At which pressure does the maximum zone-centre phonon frequency without LO shift of Al2SbP (R3m) reach 413 cm⁻¹, within 1 cm⁻¹? Calculations with PBE in GPAW 26.7.0 answer this question. At present, runs can be set up at 0, 0.5, 1 and 2 GPa only.

Starting at 0 GPa, the calculation yields 405 cm⁻¹. Because the opening run already used the outermost setting and came out too low, the search could move in one direction only. The next run used 0.5 GPa, with the result 409 cm⁻¹. A straight line through the last two runs reaches the target at about 1.00 GPa. The nearest available setting is 1 GPa, which gives 413 cm⁻¹. Since the result falls within the tolerance of the target, the search ends.

For reference, the complete set of runs is tabulated here in chronological order.

| pressure (GPa) | max. phonon at Γ, no LO shift (cm⁻¹) |
|---|---|
| 0 | 405 |
| 0.5 | 409 |
| 1 | 413 |